The question is which of 10 films with (11-20) faces has a surface energy of 2.2 J/m², within 0.1 J/m². The surface energy is calculated for one candidate at a time with PBE in VASP. From earlier calculations, the mean nearest-neighbour distance of the candidates is as follows.

| candidate | crystal structure | film | mean nearest-neighbour distance (Å) |
|---|---|---|---|
| TlSbTe2(11-20) | R-3m | 9.0 Å | 2.981 |
| AlInSbP(11-20) | R3m | 4.3 Å | 2.474 |
| Pd2Ir2SiGe(11-20) | P3m1 | 8.2 Å | 2.445 |
| Ni(11-20) | hcp | 3.7 Å | 2.339 |
| Ca3Se2S(11-20) | P-6m2 | 10.2 Å | 2.819 |
| TaN(11-20) | WC type | 7.3 Å | 2.152 |
| CaCN2(11-20) | R-3m | 7.4 Å | 1.522 |
| CoPd(11-20) | R-3m | 4.0 Å | 2.476 |
| AlNiCu2(11-20) | P3m1 | 4.0 Å | 2.431 |
| Sn2Pb3Se3S2(11-20) | R-3m | 4.3 Å | 2.740 |

In earlier results for films with (11-20) faces, the mean nearest-neighbour distance and the surface energy mostly move in opposite directions, a larger mean nearest-neighbour distance corresponding to a lower surface energy. This trend directs the search.

TlSbTe2(11-20) is calculated first and gives 0.2 J/m². The result falls short of the target. The next candidate is therefore TaN(11-20), whose mean nearest-neighbour distance is smaller at 2.152 Å. Its result is 3.1 J/m². A straight line through the last two results places the target at a mean nearest-neighbour distance of about 2.409 Å. Of the remaining candidates, AlNiCu2(11-20) comes nearest (2.431 Å), and it gives 1.6 J/m². The last two results, connected by a straight line, point to a mean nearest-neighbour distance of about 2.319 Å. The next candidate is therefore Ni(11-20), whose mean nearest-neighbour distance of 2.339 Å is closest. Its result is 2.2 J/m². The result for Ni(11-20), 2.2 J/m², meets the target of 2.2 J/m². The search ends after four runs.